## Band gap screening of sheets that contain tellurium

Goal: pick, from 12 sheets that contain tellurium, a crystal with a band gap of 0.94 eV within 0.05 eV. The band gap comes from rVV10 runs in VASP, one candidate at a time. For each candidate, the mean nearest-neighbour distance is known from earlier calculations and appears in the following table.

| candidate | form | mean nearest-neighbour distance (Å) |
|---|---|---|
| WTeSe | single layer | 2.651 |
| SnSb2Te4 | single layer | 3.118 |
| MoTe2 | 4 layers | 2.770 |
| WTe2 | 2 layers | 2.773 |
| GeSb2Te3Se | 2 layers | 2.978 |
| Bi2Te3 | 3 layers | 3.158 |
| In2SnTe2Se2 | single layer | 2.909 |
| MoTeSe | single layer | 2.645 |
| WMoTe3S | single layer | 2.602 |
| SnAs2Te2Se2 | single layer | 2.850 |
| SiTe2 | 2 layers | 2.564 |
| GeSb2Te2S2 | 2 layers | 2.842 |

For sheets that contain tellurium, earlier results link a larger mean nearest-neighbour distance to a smaller band gap in most cases, and the search follows this trend. Starting with WTeSe, we obtain 1.30 eV. To bring the value down, we pick a crystal with a larger mean nearest-neighbour distance, WTe2 at 2.773 Å. It gives 0.95 eV. This crystal fits the target of 0.94 eV, and the search stops here.